Screening crystals of 5 elements for a chosen formation energy

Goal: among 12 crystals of 5 elements, find one whose formation energy is -3.2970 eV/atom within 0.1000 eV/atom. Calculations use r2SCAN in the unnamed code, one crystal at a time.

Earlier calculations provide the following values of mean nearest-neighbour distance for the candidates.

\begin{tabular}{lrr}
\hline
candidate & structure & mean nearest-neighbour distance (Å) \\
\hline
BaSrHfPbO6 & F-43m & 2.25 \\
KSrLaTeO6 & F-43m & 2.16 \\
Al4Ga2Sb3AsP2 & P1 & 2.45 \\
Ba2SrCaCu4Bi4 & C2/m & 2.94 \\
BaInBO3F2 & P-62c & 1.84 \\
BaNb2Al2Pb3O12 & I4mm & 2.09 \\
Al2GaCd3Sb3Te3 & Cm & 2.70 \\
YSc2AlSi4O14 & C2 & 1.70 \\
Y4Cu4Se3SO4 & I4mm & 2.33 \\
Ba3Sr2Ta2Nb2O15 & P3m1 & 2.08 \\
BaSrTiPbO6 & Pmm2 & 2.11 \\
SrCa2Ga3Ge3H3 & R3 & 2.09 \\
\hline
\end{tabular}

For crystals of 5 elements, those with a larger mean nearest-neighbour distance mostly have a higher formation energy. We use this to choose the next candidate.

For KSrLaTeO6, the first candidate, the formation energy is -2.1818 eV/atom. This is too high, so we pick a crystal with a smaller mean nearest-neighbour distance: YSc2AlSi4O14, at 1.70 Å. It gives -3.3468 eV/atom. This is the crystal we wanted. We stop here.